The aim of this part is to find the biaxial strain in the (001) plane at which the volume per atom of ZnAu (CsCl type) reaches 15.632 Å³, to within 0.005 Å³, using PET-MAD-S 1.6 calculations in UPET. Only the settings -2, -1, 0, +1 and +2 % were available for the runs.

A first run was made at 0 % and gave 15.602 Å³.

It is known that stretching a crystal usually gives it more volume. As the current value was too low, this pointed towards +2 %, and that run returned 15.664 Å³.

A straight line through the last two runs reaches the target at about +1.0 %, so the next run was made at the nearest available setting, +1 %, which gives 15.629 Å³.

This value is sufficiently close to the target, and so no further runs were needed.